The aim of this series is to determine at which shear strain between [110] and [001] the band gap of C (diamond) reaches 3.927 eV, within 0.010 eV. Calculations with PBEsol in Quantum ESPRESSO 7.5 are used to answer this. It should be noted that results can be obtained only at 0, +1.5, +3 and +4.5 %.

The initial run was made at 0 % and produced 4.037 eV.

The first run used the setting at one end of the range, and its value came out too high. That leaves only the settings on one side, so +3 % is tried next. It gives 3.926 eV. The result is within the tolerance, so no further runs are required.